At which share of P replaced by As does the effective electron mass of Mg3P2 (Pn-3m) come to 0.093 mₑ, within 0.007 mₑ? This is answered with PBE in FLEUR MaX-R8.1. The geometry of each crystal was relaxed beforehand, using PBEsol. Runs are available only at 0, 25, 50, 75 and 100 %.

The first setting is 50 %. It gives 0.292 mₑ. This is too high. One run does not show which way to go. So a second run is made at 100 %. It gives 0.088 mₑ. That is within the tolerance, so no further run is needed. Between the runs, an interpolation gives 98.8 % as the setting for exactly 0.093 mₑ.